Here we search for the biaxial strain in the (0001) plane that gives Mo2TeSe2S (P3m1) a mean nearest-neighbour distance of 2.550 Å, within 0.001 Å. Each run is a calculation with r2SCAN+rVV10 in VASP 6.6.1. For this question, the runs are limited to 0, +1, +2 and +3 %. Other settings cannot be computed here.

Our first run is at +1 %. It gives 2.534 Å. The value so far is too low. Since stretching a crystal usually moves its atoms apart, the next run uses +2 %, and it gives 2.542 Å. A straight line through the last two runs reaches the target at about +3.0 %. The nearest setting available is +3 %, and it gives 2.550 Å. This falls within the tolerance, so the search is finished.

Here are all the runs from this walkthrough, shown in the order we ran them.

\begin{tabular}{lr}
\hline
strain (\%) & mean nearest-neighbour distance (Å) \\
\hline
1 & 2.534 \\
2 & 2.542 \\
3 & 2.550 \\
\hline
\end{tabular}